Among 14 crystals that contain gold, a crystal with a band gap of 0.747 eV (tolerance 0.100 eV) is sought. Candidates are calculated one after the other with HSE06 using VASP. All crystal structures had first been relaxed with PBEsol before the values were calculated.

Each candidate is listed with its mean atomic mass, which is known beforehand.

| candidate | mean atomic mass (u) |
|---|---|
| NaAuRe2O8 (I-4) | 60.0 |
| Au2BrCl (P3m1) | 127.3 |
| Au2Sn (I4/mmm) | 170.9 |
| InAu4Sb (F-43m) | 170.7 |
| YScGaAu (P-43m) | 100.1 |
| RbAuSe (Cmcm) | 120.5 |
| Ca2AuAs (Heusler) | 88.0 |
| In2AgAuS4 (P222_1) | 82.8 |
| Rb2AlAuF6 (Fm-3m) | 50.9 |
| NaLiAu2Se2 (P4mm) | 97.0 |
| InAu2N (P4/mmm) | 130.7 |
| CrAuO2 (C2/m) | 70.2 |
| YAuSn (half-Heusler) | 134.9 |
| InAuSe2 (P3m1) | 117.4 |

Earlier results for crystals that contain gold show that a higher mean atomic mass mostly goes with a smaller band gap. This is used to guide the choice of candidates.

The first crystal calculated is Au2Sn, with a band gap of 0.000 eV. Too low a value calls for a lower mean atomic mass, and YAuSn, with 134.9 u, is calculated next, yielding 0.218 eV. As the value lies below the target, InAuSe2 is selected, having a lower mean atomic mass of 117.4 u. It gives 0.000 eV. Contrary to the rule of thumb, the result for InAuSe2 moved away from the target. The mean atomic mass is therefore not a sufficient guide, and the search is continued. As the value lies below the target, NaLiAu2Se2 is selected, having a lower mean atomic mass of 97.0 u. It gives 0.200 eV. Since the result is too low, a lower mean atomic mass is required. The candidate In2AgAuS4 (82.8 u) gives 0.803 eV. The target, 0.747 eV, is met by this crystal, which is therefore the one sought.